### Selection of crystals of three elements by volume per atom

Question: which of 14 crystals of three elements has a volume per atom of 19.5 Å³, within 0.6 Å³? Method: rVV10 in the unnamed code, one candidate per run. The table below gives the known mean atomic mass of every candidate.

| candidate | structure | mean atomic mass (u) |
|---|---|---|
| NbWTe4 | P-6m2 | 131.19 |
| ZrHf3S8 | P-3m1 | 73.60 |
| WMoTe4 | Pmma | 131.70 |
| VMo3S8 | Pm | 49.61 |
| HfSi2C3 | P3m1 | 45.12 |
| InB2P3 | Fmm2 | 38.23 |
| CdPtSb3 | I4mm | 134.55 |
| SrPb3O4 | I4mm | 96.65 |
| ZrWS4 | P2/m | 67.22 |
| PNF2 | Cmc2_1 | 20.74 |
| TaBr3O | C2/m | 87.33 |
| Zn3BN3 | P4/mmm | 35.57 |
| Ga4BiSb3 | I4mm | 106.64 |
| ZnCdO2 | P4mm | 52.45 |

For crystals of three elements, the mean atomic mass and the volume per atom mostly rise together. Earlier results show this. The choice of the next candidate follows it. Starting with Zn3BN3 gives 10.9 Å³. The value falls short. Moving to a higher mean atomic mass, the next candidate is SrPb3O4 (96.65 u). It gives 19.9 Å³. This crystal is the one sought. The search ends.